## Picking out a crystal of wanted electron affinity from films with (11-20) faces

Using GPAW 26.7.0 with HSE06@PBE, we calculate the electron affinity of 8 films with (11-20) faces one at a time, until one reaches 0.85 eV within 0.09 eV. The structures had been relaxed beforehand with PBE. From earlier calculations, the band gap of every candidate is already known:

| candidate | crystal structure | film | band gap (eV) |
|---|---|---|---|
| Al2InP3(11-20) | P3m1 | 4.0 Å | 2.91 |
| CsRbF2(11-20) | R-3m | 6.3 Å | 5.81 |
| K4ZnP2(11-20) | R-3m | 11.3 Å | 1.15 |
| Zn2CdSe3(11-20) | P3m1 | 6.2 Å | 2.56 |
| Cd3TeSe2(11-20) | P3m1 | 6.7 Å | 2.10 |
| LiBiO3(11-20) | R-3c | 10.9 Å | 1.09 |
| Li2TaSbO6(11-20) | R-3 | 5.2 Å | 4.18 |
| MgHgS2(11-20) | R3m | 8.3 Å | 2.58 |

Guiding the search is a trend seen earlier in films with (11-20) faces, whose members with a larger band gap mostly show a smaller electron affinity.

Starting from Al2InP3(11-20), the calculated electron affinity is 3.41 eV. With the result too high, we turn to Li2TaSbO6(11-20), which has a larger band gap (4.18 eV). Result: 3.73 eV. Contrary to the rule of thumb, Li2TaSbO6(11-20) moved further from the target. Band gap alone does not decide the outcome, and we carry on. With the result too high, we turn to CsRbF2(11-20), which has a larger band gap (5.81 eV). Result: 0.89 eV. That matches the target of 0.85 eV, and the search among crystals stops here.